We want the pressure at which TaNi2 (I4/mmm) has a density of 12.826 g/cm³, to within 0.040 g/cm³. The runs below use PBE in CP2K. For this question, the choice is limited to 0, 5, 10 and 15 GPa, since those are the only settings at which runs are possible.

A first calculation at 15 GPa returns 13.313 g/cm³. The current value is too high, and pressure raises the density. This points to 5 GPa as the next setting. The run gives 12.806 g/cm³. That result is close enough to the target, and the search ends.